Which share of B replaced by Al gives InBAs2 (R3m) the right lattice parameter b

At which share of B replaced by Al does InBAs2 (R3m) reach a lattice parameter b of 4.13 Å, within 0.02 Å? We answer that by running LDA calculations in GPAW 26.7.0. We can only run it at 0, 33.3, 66.7 and 100 %, so those are the settings to pick from.

First try: 33.3 %, which gives 3.89 Å.

The value is below the target, but one run doesn't tell us which way to move. At 66.7 % we get 4.01 Å.

We're getting closer, but we need to go further. At 100 % we get 4.12 Å.

That's within the tolerance of the target, so we can stop here.